## Tuning the density of LiCl (rock salt) by varying the share of Cl replaced by I

Search over share of Cl replaced by I for LiCl (rock salt), target density 3.041 g/cm³ within 0.100 g/cm³, using r2SCAN in VASP. Runs are possible only at 0, 25, 50, 75 and 100 %.

First run at 0 %: 2.110 g/cm³. Too low at the first run, which used the outermost setting. The next run therefore uses 25 % and gives 2.745 g/cm³. The step went the right way but not far enough. 50 % gives 3.253 g/cm³. Between 25 % and 50 % the result crosses the target of 3.041 g/cm³, but both miss the tolerance, and there is no setting between them. Best result: 3.253 g/cm³, for 50 %. A straight line between the two reaches the target near 40 %.